We want to find the biaxial strain in the (001) plane that brings the in-plane stress of AlP (zinc blende) to 1.351 GPa, give or take 0.200 GPa, using GFN1-xTB in tblite. Runs can be done at -1.6, -0.8, +0.8 and +1.6 %, but not at any setting in between or beyond.

We start at +0.8 % and get 0.764 GPa.

The current result is too low. Given that more stretching needs more tensile stress, the setting +1.6 % is the sensible next step, and it yields 1.471 GPa.

This result is close enough, so no further runs are needed.